# Which of the crystals of space group P-3m1 has the wanted band gap

Among 11 crystals of space group P-3m1, which one has a band gap of 2.35 eV, within 0.10 eV? GLLB-SC calculations in GPAW 26.7.0 are run for one candidate at a time. The crystal structures come from an earlier relaxation with PBEsol. For every candidate, the mean atomic mass is already known. It is listed below.

```
candidate   mean atomic mass (u)
Pb3Te2Se                   159.3
Ca3P2                       36.4
Ga2InN3                     49.4
Hf2SN2                      83.4
CaCd2Sb2                   101.7
Cs4CuRhC4                   74.6
BaMg2As2                    67.2
BaSr2S3                     68.1
ScGa2InO6                   39.5
Rb2PdC2                     60.3
BaSr2Ti3O9                  40.0
```

For crystals of space group P-3m1, earlier results indicate that the band gap is mostly smaller where the mean atomic mass is higher. The search uses this to decide which candidate to try.

First candidate: ScGa2InO6, with 4.33 eV. That is too high. So the next candidate has a higher mean atomic mass: Hf2SN2, with 83.4 u. It gives 2.03 eV. By a straight line through the two latest results, the target lies near a mean atomic mass of 77.3 u. Cs4CuRhC4 is closest among the rest, at 74.6 u, and gives 2.31 eV. This is the one that was looked for, with the target of 2.35 eV met.